The task is to find the share of Bi replaced by Sn at which the lattice parameter a of BaMg2Bi2 (P-3m1) reaches 4.9115 Å, within 0.0030 Å. PBE calculations in SIESTA provide the answer. The available runs cover 0, 8.33, 16.67 and 25 % and no settings in between.

A first calculation at 0 % returns 4.9366 Å.

The search opens at the extreme end of the range, and the result there is too high. That leaves settings on one side only. We run 16.67 % next and obtain 4.9115 Å. This is close enough to 4.9115 Å to meet the tolerance, so no further runs follow.